Among 11 crystals of space group P4/mmm that contain iodine, the one with a volume per atom of 24.140 Å³, within 0.400 Å³, was sought. The volume per atom was calculated for one candidate at a time with PBEsol in GPAW 26.7.0.

The candidates are listed below together with their known mean atomic mass.

| candidate | mean atomic mass (u) |
|---|---|
| ScP2S4I | 45.3 |
| CsGeI2Br | 107.8 |
| CsSnI2Br | 117.1 |
| Li2SnPbI6 | 110.1 |
| KSnI2Br | 98.3 |
| CsPbI2Br | 134.8 |
| Rb2NaSbI6 | 107.7 |
| CsRbGe2I6 | 112.5 |
| CsKSn2I6 | 117.1 |
| Rb2AuSbI6 | 125.1 |
| K3I2Br | 75.2 |

Earlier results for crystals of space group P4/mmm that contain iodine show that those with a higher mean atomic mass mostly have a larger volume per atom. This relation was used to guide the choice of candidates.

The first candidate is Rb2NaSbI6, whose volume per atom was calculated as 44.728 Å³. The target having been exceeded, ScP2S4I was chosen for its lower mean atomic mass of 45.3 u. Its calculation gave 24.073 Å³. This crystal was therefore identified as the one sought, after two runs.